To find the crystal among 8 crystals of space group Fm-3m whose effective hole mass is 1.29 mₑ, within 0.03 mₑ, the candidates were calculated one by one with VASP at the LAK level. The band gap of each candidate is already known from earlier calculations and is listed in the table below.

```
candidate   band gap (eV)
La2ScBiO6            0.46
Cs2AgSbBr6           1.38
Cs2AgSbI6            0.74
Sr2HfPbO6            3.00
Ca2TiPbO6            2.42
Sr2SnPbO6            0.39
Sr2TiPbO6            2.11
Cs2AgSbCl6           1.94
```

Previous results for crystals of space group Fm-3m reveal a tendency for a larger band gap to accompany a larger effective hole mass, and the candidates were chosen with this in mind.

The first candidate is Cs2AgSbBr6, whose effective hole mass comes out as 0.39 mₑ.

The value is below the target, so the search moves to a candidate with a larger band gap. This is Sr2HfPbO6, whose band gap is 3.00 eV, and it gives 1.30 mₑ.

Since this result lies within the tolerance, this crystal is the one being looked for, and the search was complete after two runs.